Using revPBE in SIESTA, I looked for the biaxial strain in the (10-10) plane that brings the band gap of Al7InN8 (P3m1) to 1.36 eV, to within 0.02 eV. The structures used here come from an earlier relaxation with PBEsol, not with the method used for these values. Keep in mind that we can run it at -2, -1, 0, +1 and +2 %, and at no other setting.

The first setting tried was −2 %, and it gave 1.68 eV. Next comes −1 %, with a result of 1.67 eV. The reason for this choice is that the first run, at an end of the available settings, gave a value that was too high, which leaves only one side open. The direction was right, but the step was too small. The next run, at 0 %, gave 1.64 eV. Since the last step helped but didn't go far enough, I continued to +2 %. The result was 1.37 eV. This result is close enough to 1.36 eV, so no further runs are needed. The search took four runs in total.